**Finding the biaxial strain in the (001) plane that gives Cd4Te3Se (P-43m) a target in-plane stress**

This workflow looks for the biaxial strain in the (001) plane that brings the in-plane stress of Cd4Te3Se (P-43m) to 0.66 GPa, with a tolerance of 0.07 GPa. The calculations use PBEsol in GPAW. Calculations are possible at -1.6, -0.8, +0.8 and +1.6 %. Settings in between these values are not covered.

A first run is made at -1.6 %. It gives -0.70 GPa. The next setting follows from the fact that more stretching needs more tensile stress. Since the value so far is too low, the run is made at +0.8 %, and the result is 0.33 GPa. The last two results define a straight line that reaches the target at about +1.57 %. Since the closest setting available is +1.6 %, the next run uses it and gives 0.64 GPa. This result is within the tolerance, so the search ends here.